MoP (WC type): control of the product of resistivity and mean free path by variation of the strain along [0001] under uniaxial stress

For MoP (WC type), the strain along [0001] under uniaxial stress is sought at which a product of resistivity and mean free path of 10.95 ×10⁻¹⁶ Ω m² is obtained, with a tolerance of 0.01 ×10⁻¹⁶ Ω m². All runs were carried out with AM05 in VASP. The set of settings for which runs are possible is limited to -0.8, 0, +0.8 and +1.6 %.

The search is started at 0 %, which yields 10.85 ×10⁻¹⁶ Ω m². The result falls short of the target. The direction of change cannot be inferred from one run alone, so a second run is made at -0.8 %. It gives 10.83 ×10⁻¹⁶ Ω m².

The last change moved the result away from the target. The setting is therefore changed in the opposite direction, to +0.8 %, which gives 10.95 ×10⁻¹⁶ Ω m². This is within the tolerance of the target, 10.95 ×10⁻¹⁶ Ω m², and the search was ended after three runs.